## Searching crystals of space group P3m1 for a target minimum direct gap

The question is which of 12 crystals of space group P3m1 reaches a minimum direct gap of 2.47 eV, with a tolerance of 0.04 eV. optB88-vdW calculations in CP2K test one candidate at a time. The calculations start from structures already relaxed with PBE+D3(BJ). The table gives the mean atomic mass, already known, for every candidate.

| candidate | mean atomic mass (u) |
|---|---|
| ZrHfSnS6 | 65 |
| HfSnS4 | 71 |
| Ga2In2Se3S | 80 |
| Hf3SeS5 | 86 |
| W4Se3S5 | 94 |
| Al4SeS3 | 35 |
| W4TeSe7 | 118 |
| In4SeS3 | 79 |
| ZrHfSnSe6 | 96 |
| ZrSnS4 | 56 |
| Ga4SeS3 | 57 |
| WMoTeS3 | 84 |

Earlier results for crystals of space group P3m1 link mean atomic mass and minimum direct gap: where the mean atomic mass is higher, the minimum direct gap is mostly smaller. This rule guides the search.

The search starts with ZrHfSnSe6, which gives 0.94 eV. That lies below the target. Choosing a lower mean atomic mass leads to Al4SeS3, at 35 u, which gives 2.47 eV. Al4SeS3 gives 2.47 eV, close enough to 2.47 eV, after two runs in all.